The volume per atom of Ba2HfTiO6 (P4/mmm) should come to 13.63 Å³, within 0.04 Å³. Runs with CHGNet 0.3.0 in the chgnet package search for the pressure that gives it. Settings are limited to 0, 3, 6, 9 and 12 GPa.

A first run at 0 GPa yields 13.98 Å³. Pressure lowers the volume per atom. With the current value too high, the next setting is 3 GPa, which yields 13.73 Å³. The last step went the right way but not far enough, so the next run goes further, to 6 GPa: 13.51 Å³. The target of 13.63 Å³ falls between the results for 3 GPa and 6 GPa, and neither is close enough. The best available is 3 GPa, with 13.73 Å³. Interpolating linearly between the two gives about 4.4 GPa.